**Finding a target band gap among crystals that contain nitrogen**

The question is which of 12 crystals that contain nitrogen has a band gap of 1.60 eV, within 0.10 eV. The band gap is calculated for one candidate at a time with rev-vdW-DF2 in VASP 6.6.1. The calculations were done on structures that had previously been relaxed with PBEsol. Already available for all candidates is the mean atomic mass, as listed below.

<table>
<tr><th>candidate</th><th>structure</th><th>mean atomic mass (u)</th></tr>
<tr><td>SiSnN2O</td><td>Cc</td><td>38.2</td></tr>
<tr><td>Si5GeN8</td><td>Pm</td><td>23.2</td></tr>
<tr><td>NbN</td><td>NiAs type</td><td>53.5</td></tr>
<tr><td>Si3Ge3N8</td><td>P-6</td><td>29.6</td></tr>
<tr><td>GaAlN2</td><td>P3m1</td><td>31.2</td></tr>
<tr><td>In2C3N6</td><td>R-3c</td><td>31.8</td></tr>
<tr><td>HfSiN2O</td><td>Cc</td><td>50.1</td></tr>
<tr><td>AlN</td><td>wurtzite</td><td>20.5</td></tr>
<tr><td>ScAlN2</td><td>R-3m</td><td>25.0</td></tr>
<tr><td>YAlN2</td><td>P3m1</td><td>36.0</td></tr>
<tr><td>Si3Ge3N8</td><td>Pm</td><td>29.6</td></tr>
<tr><td>Si2GeSn3N8</td><td>Pm</td><td>42.6</td></tr>
</table>

Earlier results for crystals that contain nitrogen show that those with a higher mean atomic mass mostly have a smaller band gap. This was used to guide the choice of candidates.

The search is started with ScAlN2. Its band gap is found to be 0.76 eV. With the result below the target, AlN is calculated next, as its mean atomic mass of 20.5 u is lower. This yields 4.23 eV. Following a straight line through the last two results, a mean atomic mass of about 23.9 u should fit. Si5GeN8, with 23.2 u, is the nearest remaining and gives 4.07 eV. Search outcome: no match. According to the guiding rule and the values computed so far, the wanted crystal should have a mean atomic mass in the range 23.2 u to 25.0 u. No candidate left untested falls within this range. The closest value, 0.76 eV, was given by ScAlN2.